The task: find the biaxial strain in the (001) plane at which the in-plane stress of Ca3In (Fm-3m) comes to −0.535 GPa, within 0.060 GPa. The runs use PBEsol in VASP. The choice of settings is fixed. Calculations can be done at -2, -1, +1 and +2 %, and at no other values.

First try: −1 %. This gives −0.285 GPa.

Here the result is too high. It is known that more stretching needs more tensile stress. Following this, we try −2 %. It yields −0.557 GPa. This is within the tolerance. The search ends.